# A target band gap among crystals of space group Fm-3m

The aim is a band gap of 2.316 eV (within 0.200 eV) among 11 crystals of space group Fm-3m. GLLB-SC calculations in GPAW treat one candidate at a time. All structures had previously been relaxed at the r2SCAN level. Each candidate's mean atomic mass, available beforehand, is tabulated below.

| candidate | mean atomic mass (u) |
|---|---|
| Tl2SnCl6 | 82 |
| Cs2YAgBr6 | 94 |
| Li3InF6 | 25 |
| Mg2ZrPbO6 | 44 |
| Ba2BiSbO6 | 70 |
| Cs2PbCl6 | 76 |
| Rb2TeI6 | 118 |
| TiSnPb2O6 | 68 |
| Na3YBr6 | 64 |
| Sr2ZrTiO6 | 41 |
| Cs2NaBiI6 | 126 |

Earlier results for crystals of space group Fm-3m indicate that those with a higher mean atomic mass mostly have a smaller band gap, which is used to guide the search. Starting with Cs2PbCl6 yields 3.082 eV. Since the value is too high, Tl2SnCl6 is tried next, having a higher mean atomic mass of 82 u. It yields 4.431 eV. For Tl2SnCl6, the value departs from the target despite the guidance from mean atomic mass. Other factors evidently matter, and the search goes on. Next is Rb2TeI6, whose mean atomic mass of 118 u is higher. Its result is 2.290 eV. Matching the target of 2.316 eV, this crystal is the one sought, found after three runs.